Which biaxial strain in the (111) plane gives YCo2 (cubic Laves) the right strain normal to the plane

The question here is at which biaxial strain in the (111) plane the strain normal to the plane of YCo2 (cubic Laves) reaches 1.61 %, within 0.20 %. We'll answer it with PBEsol calculations in VASP 6.6.1. Keep in mind that the choices are -1.6, -0.8, +0.8 and +1.6 %. We can't do a run at any other setting.

Our first run is at +0.8 %, and it comes out at -0.87 %.

We know that a crystal that is stretched in a plane usually gets thinner across it. With the current value too low, the sensible next step is -1.6 %, and that gives 1.68 %. This result meets the target within the tolerance, and with two runs made, we're finished.